This section determines, by PET-OMAD-S calculations in UPET, the strain along [100] under uniaxial stress that brings the mean nearest-neighbour distance of CoNiSi2 (P2_1) to 2.3071 Å within 0.0010 Å. Only the settings -3.6, -2.4, -1.2 and 0 % can be computed.

Starting at 0 %, the result is 2.3147 Å. It is known that stretching a crystal usually moves its atoms apart. With the present value too high, the next run uses -2.4 % and gives 2.2973 Å. A straight line through the last two runs reaches the target at about -1.0 %. The nearest available setting is -1.2 %, which gives 2.3069 Å. The tolerance is met, and no further runs are needed. The search took three runs.